We look for the biaxial strain in the (100) plane that gives Si7Ge8Sn (Cm) an in-plane stress of -4.27 GPa, within 0.40 GPa. Each run is a PBE calculation in the unnamed plane-wave code. Runs were possible at a fixed set of settings only. These were -2.4, -1.2, +1.2 and +2.4 %.

At -1.2 %, the calculation gives -2.17 GPa. The search tries -2.4 % next and gets -4.53 GPa. The reason for this choice is simple. The value was too high, and more stretching needs more tensile stress. The value is within the tolerance. No further runs are needed. An interpolation between the runs puts the exact value of -4.27 GPa at about -2.27 %.